### Screening crystals that contain zinc for a specified minimum direct gap

The minimum direct gap of 11 crystals that contain zinc is calculated one candidate at a time, with PW91 in FLEUR, until one reaches 0.649 eV within 0.090 eV. All calculations used structures relaxed earlier with PBE. For all candidates the mean atomic mass is known and listed below.

```
candidate,mean atomic mass (u)
Zn3HgSeS3 (P3m1),71
ZnGa2O4 (spinel),38
ZnTe (zinc blende),96
Zn2SeS (P-4m2),60
Zn3HgS4 (P3m1),66
ZnHg2Se3 (C2),117
ZnO (P4_2/mnm),41
ZnS (wurtzite),49
KZnF3 (cubic perovskite),32
ZnCd2S3 (P3m1),64
Sc2ZnO4 (spinel),31
```

For crystals that contain zinc, earlier results link a higher mean atomic mass to a smaller minimum direct gap in most cases. The choice follows this rule. For Sc2ZnO4, the first candidate, the minimum direct gap is 2.993 eV. Too high. Next is a crystal with a higher mean atomic mass: Zn3HgSeS3, at 71 u. It gives 0.708 eV. This is within the tolerance, and the search stops at this crystal after two runs.